For Ti2Cd (I4/mmm), the question is which biaxial strain in the (001) plane gives a product of resistivity and mean free path of 16.8 ×10⁻¹⁶ Ω m², to within 0.1 ×10⁻¹⁶ Ω m². It is answered with PBEsol calculations in VASP 6.6.1. The choice of setting is confined to -0.8, 0, +0.8 and +1.6 %.

First run: 15.9 ×10⁻¹⁶ Ω m² at -0.8 %. Too low at the first, end-of-range setting. That leaves settings on one side only. The next, +0.8 %, gives 16.5 ×10⁻¹⁶ Ω m². A straight line through the last two runs reaches the target at about +1.60 %. The nearest available setting is +1.6 %, which gives 16.8 ×10⁻¹⁶ Ω m². That is close enough to 16.8 ×10⁻¹⁶ Ω m², and the search finishes here.